This search looks for the share of Zn replaced by Mg that brings the density of Zn5Cd3Se3S5 (Cm) to 4.833 g/cm³, within 0.060 g/cm³, using PET-MAD-S 1.6 in UPET. The settings open to us are limited to 0, 20, 60, 80 and 100 %.

A first calculation at 80 % yields 3.797 g/cm³. This falls short, and the right direction is not yet known. A second run at 100 % gives 3.562 g/cm³. That step went the wrong way. The next run, at 60 % on the other side, gives 4.048 g/cm³. The last step went the right way but not far enough, so the next run is at 20 %, further on. It gives 4.563 g/cm³. Right direction, but too short a step. Going further, to 0 %, gives 4.833 g/cm³. The search ends with this run, as the result lies within the tolerance.